This section identifies which of 13 crystals that contain aluminium reaches a shear modulus of 19.4 GPa to within 3.0 GPa. Each candidate is calculated in turn with PET-OMat-S in UPET. The formation energy of each candidate is known from earlier calculations and is listed below.

| candidate | structure | formation energy (eV/atom) |
|---|---|---|
| Ti2Al3Co3 | P-4m2 | -0.3514 |
| Al4In | R-3m | 0.1016 |
| Al4In4P3N5 | Pm | -0.3904 |
| YScAl8In2N12 | Cm | -1.2229 |
| AlGa2InSb4 | Amm2 | -0.1202 |
| Al2Cu2Pt | R3m | -0.2627 |
| Al3Ga3Bi2SbAs3 | Cm | -0.1693 |
| Al3CoCu2 | P4/mmm | -0.3426 |
| Al3NiRu3 | Cm | -0.4323 |
| Ti4Al3CoCu8 | P4/mmm | -0.1253 |
| AlCuPt2 | I4/mmm | -0.7085 |
| Al5GaN6 | P-6m2 | -1.1594 |
| AlCo2Ag2As | P3m1 | 0.0508 |

Earlier results for crystals that contain aluminium link a higher formation energy to a lower shear modulus in most cases, and the candidates are chosen accordingly.

The calculation begins with Al4In4P3N5 and yields 52.5 GPa.

Being above the target, the result calls for a higher formation energy. The next candidate, AlCo2Ag2As at 0.0508 eV/atom, gives 25.2 GPa.

To lower the result, we select Al4In, with a higher formation energy of 0.1016 eV/atom. Its value is 13.6 GPa.

The results indicate that the wanted crystal should have a formation energy between 0.0508 eV/atom and 0.1016 eV/atom, in line with the rule used to select candidates. None of the candidates not yet computed lies in this range. The closest value obtained was 13.6 GPa, for Al4In, with 19.4 GPa as the target. The search comprised three runs in total.